The aim here is to find the strain along [0001] under uniaxial stress that gives HfSiC2 (R3m) a minimum direct gap of 1.552 eV, within 0.006 eV. All runs use rSCAN, in GPAW. The crystal structures had been relaxed with r2SCAN before these calculations. The available runs are limited to -2, -1, 0, +1 and +2 %.

The first run, at 0 %, gives 1.581 eV. The value is too high. The direction is not yet known. A second run at +2 % gives 1.515 eV.

By a linear estimate from the last two runs, the target lies at about +0.9 %. The next run is at +1 %, the closest setting. It gives 1.549 eV. The result is close enough to the target. The search took three runs.

All runs described above are collected in the following table. They appear in the order of calculation.

```
strain (%)  minimum direct gap (eV)
0                             1.581
2                             1.515
1                             1.549
```